Calculations with r2SCAN+rVV10 in the unnamed plane-wave code are used to find the biaxial strain in the (10-10) plane at which ZnSiN2 (R3m) attains a mean nearest-neighbour distance of 1.7607 Å, to within 0.0010 Å. Runs can be carried out at -3, -1.5, 0, +1.5 and +3 %, and at no other setting.

Starting at +3 %, the calculation returns 1.7792 Å. It is known that stretching a crystal usually moves its atoms apart. As the result so far is too high, the search moves to 0 %, where the value is 1.7714 Å.

By a linear estimate through the last two points, the target lies at about -4.1 %. The next run therefore uses -3 % and gives 1.7499 Å. Following a straight line through the two latest results leads to about -1.5 %. The nearest setting, -1.5 %, produces 1.7605 Å. This satisfies the tolerance, which concludes the search.